SevenNet-0 calculations in SevenNet, one candidate at a time, are used to find which of 13 crystals of space group P4/mmm that contain aluminium has a maximum zone-centre phonon frequency without LO shift of 327.9 cm⁻¹ to within 20.0 cm⁻¹.

Each candidate's volume per atom is already known from earlier calculations, as listed below.

```
candidate  volume per atom (Å³)
LiZr2AlO6                 13.58
Al2CoNi                   11.85
Ti2AlCuO6                 11.09
LuAlBi2O6                 13.02
Al4CuRu                   16.97
TaAl                      16.68
Al2PdRu                   13.97
Al2PtIr                   14.22
LiHf2AlO6                 13.10
SrZrAl2O6                 10.38
LiTi2AlO6                 11.16
LaScAl2O6                 10.42
Sr2NbAlO6                 12.49
```

In earlier results for crystals of space group P4/mmm that contain aluminium, volume per atom and maximum zone-centre phonon frequency without LO shift mostly move in opposite directions: a larger volume per atom goes with a lower maximum zone-centre phonon frequency without LO shift. The next candidate is chosen on that basis. The first candidate is Al2PdRu. Its maximum zone-centre phonon frequency without LO shift comes out as 361.8 cm⁻¹. To bring the value down, Al2PtIr is chosen for its larger volume per atom (14.22 Å³). Result: 388.3 cm⁻¹. The rule of thumb fails for Al2PtIr: its result moved away from the target. So volume per atom is not the only factor. The search goes on. To bring the value down, TaAl is chosen for its larger volume per atom (16.68 Å³). Result: 331.3 cm⁻¹. This crystal matches the target within the tolerance, which ends the search after three runs.